Finding the biaxial strain in the (010) plane that gives TaW6 (Fmmm) a set in-plane stress

At which biaxial strain in the (010) plane does the in-plane stress of TaW6 (Fmmm) reach 7.05 GPa, within 0.70 GPa? SevenNet-l3i5 calculations in SevenNet answer this. Calculations are limited to the settings -2, -1, +1 and +2 %.

At -1 %, the first result is -3.54 GPa.

So far the result is too low, and more stretching needs more tensile stress. The search therefore moves to +2 % and obtains 6.63 GPa. The result is close enough to 7.05 GPa, and the search ends here.